# Thickness of a film with (110) faces required for a target mean nearest-neighbour distance of ScAlN2 (P4/mmm)

The thickness of a film with (110) faces is sought at which ScAlN2 (P4/mmm) has a mean nearest-neighbour distance of 2.0633 Å within 0.0020 Å. Each run is an r2SCAN calculation in the unnamed code. The accessible settings are limited to 6.4, 10.7, 15 and 19.3 Å.

Starting at 10.7 Å gives 2.0793 Å. The result exceeds the target, and one run cannot show the way, so a run at 6.4 Å follows. It yields 2.0634 Å. The target 2.0633 Å is met within the tolerance, which ends the search after two runs.